# Finding the pressure that gives Re (hcp) a chosen volume per atom

We want to know at which pressure the volume per atom of Re (hcp) comes to 14.53 Å³, allowing a deviation of 0.02 Å³. Calculations with r2SCAN in the unnamed plane-wave code give the answer. The set of allowed settings is limited to 0, 2.5, 5, 7.5 and 10 GPa.

The first run, at 7.5 GPa, gives 14.43 Å³. We know that pressure lowers the volume per atom. With the current value too low, this points to 2.5 GPa as the next setting, which gives 14.61 Å³. A straight line through the last two runs reaches the target at about 4.7 GPa. The nearest available setting is 5 GPa, which gives 14.52 Å³. With this result close enough to 14.53 Å³, the search ends after three runs.